Finding the right strain along [0001] under uniaxial stress for the mean nearest-neighbour distance of ReB2 (P6_3/mmc)

At what strain along [0001] under uniaxial stress does the mean nearest-neighbour distance of ReB2 (P6_3/mmc) reach 1.952 Å, within 0.001 Å? Calculations with PBEsol in the unnamed code answer the question. The calculations could be run only at -1, -0.5, 0, +0.5 and +1 %.

The search begins at +1 %, which gives 1.958 Å.

So far the value is too high. Physics tells us that stretching a crystal usually moves its atoms apart. That points the search toward 0 %. The run there gives 1.952 Å. This meets the target closely enough, and the search ends.